I search for the pressure at which the density of MgS (rock salt) comes to 2.54 g/cm³, accepting a deviation of 0.02 g/cm³. Each run is a PBE calculation in the unnamed code. I can only carry out calculations at -2, -1, 0, 0.9, 2.1, 4.5, 9, 15, 22.5 and 30 GPa and at no other setting.

My first calculation is at 0 GPa, and the result is 2.62 g/cm³.

So far the value is too high. From physics, pressure raises the density. I therefore continue with -2 GPa, and the result is 2.54 g/cm³.

The result lies within the tolerance, and I end the search.